TaGa3 (I4/mmm): choosing the biaxial strain in the (001) plane to obtain a given volume per atom

To find the biaxial strain in the (001) plane that brings the volume per atom of TaGa3 (I4/mmm) to 15.85 Å³ within 0.04 Å³, a series of r2SCAN calculations was run in the unnamed code. Calculations are, however, available only at -1.2, 0, +1.2 and +2.4 %, so the answer must be drawn from these settings alone.

The first run, at 0 %, gives 15.56 Å³.

+2.4 % is the setting taken next. The reasoning is straightforward: the value is at present too low, and stretching a crystal usually gives it more volume. At +2.4 % the calculation gives 16.12 Å³.

A linear estimate from the last two points places the target near +1.2 %, so the next run is at +1.2 %, the closest setting available. It gives 15.84 Å³.

The target of 15.85 Å³ is reached at +1.2 %, with a value of 15.84 Å³, after three runs.